Electron affinity across films with (11-20) faces: finding a match to the target

The search covers 12 films with (11-20) faces, looking for an electron affinity of 2.7 eV within 0.1 eV, and each candidate is calculated individually with HSEsol in the unnamed code. Before these calculations, all structures had been relaxed with PBEsol. For each candidate, the band gap is known from previous calculations and is shown below.

| candidate | crystal structure | film | band gap (eV) |
|---|---|---|---|
| Mg3ZnO4(11-20) | R-3m | 7.5 Å | 2.82 |
| AlInSbAs(11-20) | P3m1 | 10.8 Å | 1.52 |
| Ga2In3As2P3(11-20) | R3m | 8.2 Å | 1.75 |
| InAgO2(11-20) | R-3m | 4.9 Å | 1.79 |
| Ga4Sb2AsP(11-20) | – | 8 Å, P at the surface | 1.35 |
| Al4SbAsP2(11-20) | R3m | 8.0 Å | 1.44 |
| In2TlP3(11-20) | P3m1 | 4.2 Å | 2.17 |
| Ga5As3P2(11-20) | R3m | 7.9 Å | 1.62 |
| ScZnAlO4(11-20) | R3m | 8.0 Å | 4.72 |
| Mg2Zn3S5(11-20) | R3m | 7.7 Å | 3.90 |
| Y3AlN4(11-20) | R-3m | 6.7 Å | 1.86 |
| Zn3Hg2S5(11-20) | R3m | 7.8 Å | 2.40 |

In earlier results for films with (11-20) faces, those with a larger band gap have mostly had a smaller electron affinity, and this guides the choice here. Ga2In3As2P3(11-20) was calculated first and gives an electron affinity of 3.8 eV. Being too high, this calls for a candidate with a band gap that is larger. Mg3ZnO4(11-20), at 2.82 eV, gives 2.7 eV. This crystal fits the requirement, so no further candidates need to be checked.